Among 14 crystals of space group I4/mmm that contain arsenic, one with a density of 8.8 g/cm³ is sought. The tolerance is 0.2 g/cm³. Calculations run one by one with VASP and PBEsol. For each candidate, the mean atomic mass is known in advance:

| candidate | mean atomic mass (u) |
|---|---|
| Ca2ZnAs2 | 59 |
| BaBe2As2 | 61 |
| CaFe2As2 | 60 |
| Sr2Ca2AsPBr2 | 65 |
| Sc2Al2As3N | 48 |
| LaRu2As2 | 98 |
| Zn3Sn2As2O2 | 68 |
| SrRu2As2 | 88 |
| Sr2Mg3As2O2 | 48 |
| BaRu2As2 | 98 |
| CsFe2As2 | 79 |
| Li3AsO4 | 20 |
| Ba2Cu3As2O2 | 72 |
| CsZr2As2 | 93 |

For crystals of space group I4/mmm that contain arsenic, the mean atomic mass and the density tend to rise together. A higher mean atomic mass usually means a higher density. The search uses this pattern.

1. For Li3AsO4, the first candidate, the density is 4.0 g/cm³.
2. The value is too low. The search moves to a higher mean atomic mass. For SrRu2As2, with 88 u, the result is 7.6 g/cm³.
3. The target is higher. Hence LaRu2As2 is tried, whose mean atomic mass is higher at 98 u. Its value is 8.9 g/cm³.

This crystal is the one that was looked for.